## Search for a target Debye temperature among crystals that contain titanium

Which of 14 crystals that contain titanium has a Debye temperature of 564.37 K, within 20.00 K? The Debye temperature is calculated with PBEsol in VASP, one candidate at a time. For each candidate, the volume per atom from earlier calculations is given in the table.

```
candidate            volume per atom (Å³)
TiAlC2 (R-3m)                         9.8
LuTi3H8 (Pm-3m)                       7.7
TiRu6W (P4/mmm)                      13.9
TiPbTeO2 (P4mm)                      19.1
TiTaMoP3 (P3m1)                      14.8
HfTi2CN2 (P3m1)                      10.3
TiMoN2 (Pmm2)                         9.6
TiSiPb2O6 (Fm-3m)                    11.0
Ti4Pt4SiGe3 (P-43m)                  17.1
TiO2 (P6_222)                        19.7
TiCr3N4 (Pm-3m)                       8.7
TiAl2Cu (P4/mmm)                     14.3
BaSrTiSnO6 (F-43m)                   13.0
TiCO4 (F-43m)                        16.3
```

Among crystals that contain titanium, a larger volume per atom has mostly gone with a lower Debye temperature in earlier results, and the search uses this as a guide.

For the first candidate, HfTi2CN2, the Debye temperature comes out as 721.13 K. This lies above the target. With its larger volume per atom of 13.9 Å³, TiRu6W is calculated next and gives 471.71 K. A straight line through the last two results puts the target at a volume per atom of about 12.6 Å³. Of the remaining candidates, BaSrTiSnO6 comes nearest (13.0 Å³) and gives 566.36 K. The crystal matches the target value 564.37 K within the tolerance, which ends the search.